The substitution energy of arsenic-doped crystals and the search for a target value

The aim is to find which of 8 arsenic-doped crystals has a substitution energy of 1.2 eV, within 0.1 eV. The substitution energy is calculated for one candidate at a time, with LDA in SIESTA 5.4.2. The table below lists the change in volume per atom for each candidate. The values come from earlier calculations.

| candidate | crystal structure | defect | change in volume (%) |
|---|---|---|---|
| Mg3SeS2 | P3m1 | As-doped, cell of 24 atoms | 1.70 |
| GeSb2Te4 | R3m | As-doped, cell of 28 atoms | −1.82 |
| W2TeSe2S | P3m1 | As-doped, cell of 24 atoms | −0.67 |
| W3MoTe4Se4 | Pmm2 | As-doped, cell of 24 atoms | −2.17 |
| CdS | zinc blende | As-doped, cell of 32 atoms | 0.64 |
| TaMoSe2S2 | P3m1 | As-doped, cell of 24 atoms | 0.50 |
| Mg2Si | antifluorite | As-doped, cell of 24 atoms | 0.11 |
| Mg4TeSe3 | P-43m | As-doped, cell of 32 atoms | 0.19 |

Within arsenic-doped crystals, earlier results show a trend. Those whose change in volume per atom is larger mostly have a substitution energy that is higher. This trend guides which candidate is taken next. The first calculation is for As-doped Mg4TeSe3. It yields a substitution energy of 2.9 eV. Since the result lies above the target, a crystal with a smaller change in volume per atom is taken next: As-doped W2TeSe2S, at −0.67 %, which gives 1.2 eV. With this result, the target of 1.2 eV is met within the tolerance. The crystal sought has thus been found.